On the pressure required for a given mean nearest-neighbour distance in Ni2PtSi2Ge (Pmm2)

The aim is to find the pressure at which Ni2PtSi2Ge (Pmm2) has a mean nearest-neighbour distance of 2.2790 Å, to within 0.0020 Å. Calculations were carried out with r2SCAN in the unnamed code. Only the following settings can be computed: 0, 4, 8 and 16 GPa.

The value obtained at 0 GPa, the starting point, is 2.3125 Å. The result up to this point is too high. Given that pressure usually brings the atoms closer together, the setting 4 GPa is taken next, and it gives 2.3028 Å. Fitting a straight line to the two most recent points suggests about 13.8 GPa. The closest setting that can be used is 16 GPa, where the result is 2.2779 Å. This value meets the target within the tolerance, and the search is therefore complete.